Target: a volume per atom of 12.73 Å³ for InAlN2 (I-42d), within 0.01 Å³. The setting varied is biaxial strain in the (001) plane, and the volume per atom is calculated with MACE-MPA-0+D3(BJ) using MACE 0.3.16. Runs are available only at 0, +1.2, +2.4 and +3.6 %.

Run 1 was made at +2.4 % and gave 12.82 Å³. At this stage the value is too high. Given that stretching a crystal usually gives it more volume, 0 % is the setting to try. It returns 12.63 Å³.

From the last two points, a linear estimate places the target at about +1.3 %. The run at +1.2 %, the closest setting, returns 12.73 Å³. That is within tolerance of the target, so the search stops here.